### Searching crystals that contain phosphorus for a given minimum direct gap

Here the task is to find, among 10 crystals that contain phosphorus, a crystal whose minimum direct gap is 1.6 eV, with a tolerance of 0.1 eV. Each candidate is calculated separately with PBEsol, running PySCF. The crystal structures had been relaxed beforehand with a different method, PBE.

The following table gives the mean atomic mass of the candidates, which is known beforehand.

\begin{tabular}{lrr}
\hline
candidate & structure & mean atomic mass (u) \\
\hline
GaP & wurtzite & 50.3 \\
Al4SbAsP2 & Amm2 & 45.8 \\
B4PN3 & P-43m & 14.5 \\
BaCd2P2 & P-3m1 & 84.8 \\
AlB5P6 & Cm & 22.2 \\
Al2AsP & P-4m2 & 40.0 \\
Al12Sb3As8P & Cm & 55.0 \\
AlInAsP & Pmm2 & 61.9 \\
Al3GaP4 & P-43m & 34.3 \\
AlGa2SbP2 & I-4m2 & 58.4 \\
\hline
\end{tabular}

Earlier results for crystals that contain phosphorus show that those with a higher mean atomic mass mostly have a smaller minimum direct gap. I use this to guide my choice.

The first candidate is BaCd2P2. It gives 0.5 eV. The result is too low. The next candidate should have a lower mean atomic mass, so I take Al2AsP, with 40.0 u, and obtain 1.4 eV. From a linear estimate based on the last two results, the target should lie near a mean atomic mass of 30.0 u. The closest remaining candidate is Al3GaP4 (34.3 u). It gives 1.6 eV. This is close enough to the target of 1.6 eV, so I stop here with this crystal after three runs.